Here we search 11 crystals that contain sulfur for an effective electron mass of 0.09 mₑ, allowing 0.02 mₑ. The calculations use r2SCAN in VASP 6.6.1 and treat one candidate at a time. From earlier calculations, the minimum direct gap of each candidate is already known. The values are listed below.

\begin{tabular}{lrr}
\hline
candidate & structure & minimum direct gap (eV) \\
\hline
BeCd2SeS2 & P3m1 & 1.411 \\
Zn6TeS5 & C2 & 2.184 \\
ZrSnS4 & P-4m2 & 1.287 \\
Cd4HgS5 & R3m & 0.929 \\
AlPS4 & I-4 & 3.041 \\
MgCdS2 & P4/mmm & 2.002 \\
CaCo2S4 & spinel & 1.318 \\
CuSiPS & R3m & 1.201 \\
CaHgSO & P6\_3mc & 1.169 \\
Hf2SN2 & P-3m1 & 2.316 \\
MgHg3S4 & Pm & 0.604 \\
\hline
\end{tabular}

The choice is guided by what earlier results show for crystals that contain sulfur. Within this group, a larger minimum direct gap mostly comes with a larger effective electron mass.

We start the search with BeCd2SeS2 and obtain 0.18 mₑ. We are above the target, and a crystal with a smaller minimum direct gap comes next: CaHgSO, at 1.169 eV. Its result is 0.22 mₑ. For CaHgSO, the value went the wrong way, contrary to the rule of thumb. The minimum direct gap evidently does not decide everything, and the search goes on. Since the value is too high, the next candidate should have a smaller minimum direct gap. We take MgHg3S4, with 0.604 eV, which gives 0.09 mₑ. That matches the target of 0.09 mₑ, so this is the crystal we wanted, and the search is complete after three runs.